The aim is to find the pressure at which the lattice parameter c of ZrAl2PbO6 (P4/mmm) reaches 7.2640 Å, within 0.0090 Å. Calculations with PET-OMAD-S in UPET are used to answer this. At settings other than 0, 4, 8, 12 and 16 GPa, no runs could be done.

Starting at 8 GPa gives a value of 7.3436 Å. Up to this point the value was too high. It is known that pressure usually shortens the lattice parameters, so the search moved to 12 GPa and obtained 7.3006 Å. A straight line through the last two runs reaches the target at about 15.4 GPa. The nearest available setting is 16 GPa, which gives 7.2608 Å. The result lies close enough to 7.2640 Å to count as a match, and the search stopped here.